The aim is to find which of 10 crystals of space group P-6m2 has a maximum zone-centre phonon frequency without LO shift of 330.18 cm⁻¹, to within 8.00 cm⁻¹. The maximum zone-centre phonon frequency without LO shift is calculated for one candidate at a time with PBE+D3(BJ) in VASP.

The mean nearest-neighbour distance of each candidate is known from earlier calculations and is listed below.

| candidate | mean nearest-neighbour distance (Å) |
|---|---|
| TaWSe2S2 | 2.501 |
| Al2SeS | 2.382 |
| In2SeS | 2.598 |
| TaMoSe2S2 | 2.496 |
| LuNbSe4 | 2.695 |
| Ga2SeS | 2.406 |
| W3MoS8 | 2.405 |
| WTeSe | 2.633 |
| TaMoSe4 | 2.562 |
| TaSnSe4 | 2.675 |

For crystals of space group P-6m2, previous results indicate that the maximum zone-centre phonon frequency without LO shift is mostly lower where the mean nearest-neighbour distance is larger, and the search makes use of this.

The search starts with Ga2SeS, which gives 340.74 cm⁻¹. The result lies above the target. The next choice, TaMoSe2S2, has a larger mean nearest-neighbour distance of 2.496 Å and gives 390.52 cm⁻¹. The result for TaMoSe2S2 moved away from the target, against the rule of thumb, so the mean nearest-neighbour distance is evidently not the only factor. The search continues. With the value above the target, a candidate with a larger mean nearest-neighbour distance is needed, and TaMoSe4 (2.562 Å) gives 335.33 cm⁻¹. The result is within tolerance of the target, which identifies this as the crystal sought.